Which share of Ti replaced by Nb gives TiC (rock salt) the longitudinal speed of sound we want

What share of Ti replaced by Nb puts the longitudinal speed of sound of TiC (rock salt) at 8.07 km/s? Within 0.10 km/s is good enough. We try settings one by one with PET-OMAD-S in UPET 0.3.1. We can't pick any setting we like. We can run at 0, 25, 50, 75 and 100 %, and only there.

Start with 0 %. It comes out at 9.84 km/s. The first run used the extreme setting. Its value came out too high. That leaves one direction. We try 50 % and get 8.48 km/s. Draw a straight line through the last two runs. It hits the target at about 65 %. The nearest setting we can use is 75 %. There we get 8.04 km/s. That is inside the tolerance. We end the search after three runs.